Finding the biaxial strain in the (100) plane that gives Mg3Cd2O5 (I4/mmm) the wanted band gap

I am looking for the biaxial strain in the (100) plane at which the band gap of Mg3Cd2O5 (I4/mmm) comes to 0.73 eV (within 0.01 eV), using PBE in FLEUR MaX-R8.1. I did not relax the structures in this step. They come from an earlier relaxation with PBEsol. I can only run calculations at the following settings: -1.2, 0, +1.2 and +2.4 %.

I started at 0 %, which gives 0.93 eV. This is too high. One run does not tell me which direction to go, so I made a second run at +1.2 %, which gives 0.83 eV. Drawing a straight line through the last two results, I estimate the target at roughly +2.4 %. I ran the closest available setting, +2.4 %, and got 0.73 eV. This meets the target within the tolerance, so I concluded the search after three runs.